This entry determines the strain along [0001] under uniaxial stress at which the density of HfN (NiAs type) reaches 13.87 g/cm³, within 0.01 g/cm³, using HSE06 calculations in the unnamed plane-wave code. The data cover the settings -2.25, -1.5, -0.75 and 0 % and no others.

At 0 %, the starting point, the result is 13.80 g/cm³.
At this point the value is too low. From physics, stretching a crystal usually lowers its density, so −0.75 % comes next, with a result of 13.87 g/cm³.
The search is complete after two runs, since the result lies within the tolerance.